**Searching among crystals of three elements for a wanted effective electron mass**

Which of 10 crystals of three elements has an effective electron mass of 0.329 mₑ, within 0.010 mₑ? To find out, I calculated the effective electron mass for one candidate at a time. I used LDA in CP2K. These calculations start from structures that had already been relaxed with PBEsol. Earlier calculations give the band gap for every candidate. We collect them in the following table.

| candidate | structure | band gap (eV) |
|---|---|---|
| CaCO3 | R-3c | 4.97 |
| Mg3CdO4 | P-43m | 1.92 |
| ScGaO3 | R32 | 3.77 |
| ZnSiN2 | R-3m | 2.14 |
| Sc3In2N5 | I4/mmm | 0.30 |
| Al4GaAs5 | R3m | 1.15 |
| Y3AlO6 | R3 | 4.52 |
| AlIn3O6 | R-3 | 1.61 |
| Sc2ZnO4 | spinel | 2.94 |
| Si5GeN8 | Pm | 3.97 |

Among crystals of three elements, a larger band gap mostly goes with a larger effective electron mass. This is known from earlier results. It helps us choose the next candidate.

The first candidate is Al4GaAs5. Its effective electron mass comes out as 0.088 mₑ.

Since the value is too low, the search moves to a larger band gap. The next candidate is Mg3CdO4, with 1.92 eV. It gives 0.265 mₑ.

I drew a straight line through the last two results. It meets the target at a band gap of roughly 2.20 eV. ZnSiN2 is nearest to this, with 2.14 eV, and gives 0.434 mₑ.

After three runs, no matching crystal was found. The search rule and the earlier results set the expected band gap between 1.92 eV and 2.14 eV. However, no untried candidate has a band gap in this interval. The nearest result belongs to Mg3CdO4, with a value of 0.265 mₑ.